This brief searches 12 crystals of two elements for a bulk modulus of 97 GPa within 4 GPa. Candidates are calculated one by one with AFQMC in the unnamed code. The table sets out the mean nearest-neighbour distance of every candidate, as known from earlier calculations.

```
candidate     structure  mean nearest-neighbour distance (Å)
SiGe        zinc blende                                 2.39
MgS           rock salt                                 2.59
MgO           CsCl type                                 2.27
SnC         zinc blende                                 2.18
PbTe        zinc blende                                 3.13
CdS           rock salt                                 2.71
PbS           rock salt                                 2.96
MgSe          rock salt                                 2.72
BAs         zinc blende                                 2.07
Li2O       antifluorite                                 1.99
MgTe          rock salt                                 2.96
MgO           rock salt                                 2.10
```

In crystals of two elements, as earlier results show, a lower bulk modulus mostly accompanies a larger mean nearest-neighbour distance. The search uses this as a guide.

1. First comes PbTe. Its bulk modulus is 25 GPa.
2. Too low, so the search moves to a smaller mean nearest-neighbour distance and takes SiGe, with 2.39 Å. The result is 94 GPa.

The result is close enough to the target, and the search among crystals stops here.